**Which of the crystals of space group I-4 has the wanted minimum direct gap**

Question: which of the 15 crystals of space group I-4 reaches a minimum direct gap of 3.616 eV, within 0.100 eV? It is answered by calculating one candidate at a time with PBE in GPAW.

From earlier calculations, the candidates have the formation energies shown in the table.

```
candidate   formation energy (eV/atom)
SrZrTiPbO6                       -2.78
NaGe2BiP4                         0.01
Ca2WMoO8                         -2.60
BaSrZrHfO6                       -3.29
In2CdSe4                         -0.59
AlInCdTe4                        -0.43
AlGaCdTe4                        -0.43
Mg4NbInO8                        -2.38
AlGaCu2Te4                       -0.32
Ge5SnN8                           0.14
AlTlCdTe4                        -0.33
ScZr2TaO8                        -3.25
Ba2WMoO8                         -2.62
SnO2                             -1.30
Ga2HgS4                          -0.56
```

To choose the next candidate, use the trend seen earlier for crystals of space group I-4: those with a higher formation energy mostly have a smaller minimum direct gap.

The first candidate is Ga2HgS4, with a minimum direct gap of 1.570 eV. The result lies below the target, so Ba2WMoO8, whose formation energy is lower at -2.62 eV/atom, is tried. It gives 4.114 eV. A straight line through the last two results puts the target at a formation energy of about -2.22 eV/atom. Of the crystals left, Mg4NbInO8 comes nearest (-2.38 eV/atom) and gives 2.712 eV. From the last two results, a linear estimate points to a formation energy of about -2.53 eV/atom. Of the remaining crystals, Ca2WMoO8, at -2.60 eV/atom, is nearest. It gives 3.551 eV. Since this result meets the target within the tolerance, this crystal is the answer.